The question is at which biaxial strain in the (001) plane the density of Sr2CaF6 (Immm) reaches 3.892 g/cm³, within 0.010 g/cm³. I answered it with PBEsol calculations in VASP. Settings other than 0, +1.2, +2.4 and +3.6 % cannot be run.

At 0 %, the first run gives 4.029 g/cm³. The value so far is too high. Since stretching a crystal usually lowers its density, the next run was +1.2 %, which gave 3.974 g/cm³. Since the last step helped but not enough, the next setting is +2.4 %, which gives 3.920 g/cm³. Right direction, too short a step. Going further, to +3.6 %, gives 3.866 g/cm³. There is no setting that meets 3.892 g/cm³ within the tolerance. The results for the neighbouring settings +2.4 % and +3.6 % lie on either side of it, and neither is close enough. +3.6 % is the closer one, at 3.866 g/cm³. Joining the two results with a straight line gives about +3.0 % for the target.